The target here is a volume per atom of 28.55 Å³ for BiSe (rock salt), accepted within 0.09 Å³. Runs at different values of the pressure are calculated with PBE in ABINIT until one meets it. No run can be made at settings other than 0, 1, 2 and 3 GPa.

At 0 GPa, the first calculation gives 29.26 Å³. So far the value is too high. It is known that pressure lowers the volume per atom, and this points to 2 GPa as the next setting. The run there returns 28.29 Å³. The last two results define a straight line that reaches the target at about 1.5 GPa. Since the closest setting available is 1 GPa, the next run uses it and gives 28.74 Å³. At this point the search stops with no match. The results for 1 GPa and 2 GPa enclose the target of 28.55 Å³, but both lie outside the tolerance, and no setting exists between them. The closest result belongs to 1 GPa, which gives 28.74 Å³. A straight line through the two results meets the target at about 1.4 GPa.